The density of TaNO (P2_1/c) is to reach 10.956 g/cm³, within 0.010 g/cm³, by a suitable choice of strain along [001] under uniaxial stress. Calculations with r2SCAN in VASP find it. We may compute the crystal at -3.6, -2.4, -1.2 and 0 % and at no other setting.

We begin at −3.6 % and obtain 11.109 g/cm³. With the value too high and given that stretching a crystal usually lowers its density, the search moves to −2.4 %. Result: 11.035 g/cm³.

By a straight line through the last two runs, the target lies at about −1.1 %. Running −1.2 %, the closest available, yields 10.963 g/cm³. This matches 10.956 g/cm³ within the tolerance, which ends the search.

The runs are listed below in the order in which they were made.

```
strain (%)  density (g/cm³)
−3.6                 11.109
−2.4                 11.035
−1.2                 10.963
```